# Finding the shear strain between [100] and [010] at which ZrAu4 (Pnma) has the desired mean nearest-neighbour distance

This search concerns ZrAu4 (Pnma): which shear strain between [100] and [010] brings its mean nearest-neighbour distance to 2.923 Å, within 0.001 Å? Each run is a calculation with EAM in LAMMPS. Runs may be made at 0, +1.12, +2.25 and +3.38 %. No other settings are possible.

The initial run at 0 % gives a value of 2.928 Å. Since the first run was made at an extreme setting and returned a value that was too high, the search can continue in one direction only. The next run used +2.25 % and gave 2.920 Å. Drawing a straight line through the last two results places the target at about +1.4 %. The run is made at +1.12 %, the nearest setting, and gives 2.925 Å. Since +1.12 % and +2.25 % are neighbours among the available settings and bracket the target of 2.923 Å without either meeting the tolerance, no suitable setting exists. The better of the pair is +1.12 %, which gives 2.925 Å. A linear fit between the two results puts the crossing at about +1.6 %.